We look for the pressure that brings the lattice parameter a of NiCu (R-3m) to 2.5132 Å (tolerance 0.0010 Å), using MACE-MPA-0 in MACE. Runs are possible only at 0, 1.5, 3 and 4.5 GPa.

We start at 3 GPa and get 2.4988 Å. Because pressure usually shortens the lattice parameters, a value that is too low calls for a step toward 0 GPa. That run yields 2.5131 Å. The result is close enough to the target of 2.5132 Å. The search stops here.